This page follows a search among 12 crystals that contain selenium for a Young's modulus of 43 GPa, within 1 GPa. Each candidate gets its own PBE+D3(BJ) calculation in the unnamed code. Previous calculations supply the volume per atom for all candidates. We list them here.

```
candidate           volume per atom (Å³)
ZrPtSe4 (P2/m)                    22.218
Ga3InSe2S2 (P3m1)                 24.213
Ga2In2TeSe3 (P3m1)                28.189
GaIn3Se4 (Cm)                     28.083
Al3Tl3TeSe5 (Cm)                  28.415
Sc2TeSe (P3m1)                    23.856
ZnCdSe2 (P-4m2)                   23.044
Al2TeSe (P-6m2)                   27.496
Ga4Te3Se (P-6m2)                  28.641
ZrHf2Se5S (Cm)                    23.917
HfSeS (P3m1)                      22.970
ZrTiSe2S2 (P-3m1)                 21.265
```

Earlier results for crystals that contain selenium show that those with a larger volume per atom mostly have a lower Young's modulus. We use this to guide the choice.

The first candidate is Al3Tl3TeSe5, and its Young's modulus comes out as 36 GPa. We need a higher result, so we take Al2TeSe, with a smaller volume per atom of 27.496 Å³. The calculation gives 43 GPa. We reach the target with Al2TeSe at 43 GPa, after two runs in all.